For SiO2 (P6_222), the goal is a transverse strain of -0.4 %, with a tolerance of 0.1 %. The setting to vary is the strain along [11-20] under uniaxial stress, and each run is a PBE calculation in VASP 6.6.1. The available runs cover -2, -1, +1 and +2 % and nothing in between.

A first run at +2 % returns -0.7 %. So far the result is too low, and a crystal that is stretched in one direction usually shrinks across it. That points the search toward -1 %, where the value becomes 0.3 %. Treating the change between the last two runs as linear, we expect the target near +1.1 %. The run at +1 %, the nearest available, gives -0.3 %. With the target reached within the tolerance, no further runs are needed. In total the search took three runs.